The question is at which strain along [100] under uniaxial stress the mean nearest-neighbour distance of Zr2Fe (I4/mcm) comes to 2.689 Å, within 0.001 Å. The runs use PET-OMat-S in UPET. The available settings are 0, +0.5, +1 and +1.5 %. No other setting can be run.

First run at +1 %. Result: 2.697 Å. This is too high. The direction is not yet known, so a second run is made at +0.5 %. It gives 2.705 Å.

The last two runs define a straight line. It meets the target near +1.50 %. The closest setting is +1.5 %, which gives 2.689 Å. The target 2.689 Å is met within the tolerance. The search ends here.

The table lists all runs in the order in which they were made.

\begin{tabular}{lr}
\hline
strain (\%) & mean nearest-neighbour distance (Å) \\
\hline
1 & 2.697 \\
0.5 & 2.705 \\
1.5 & 2.689 \\
\hline
\end{tabular}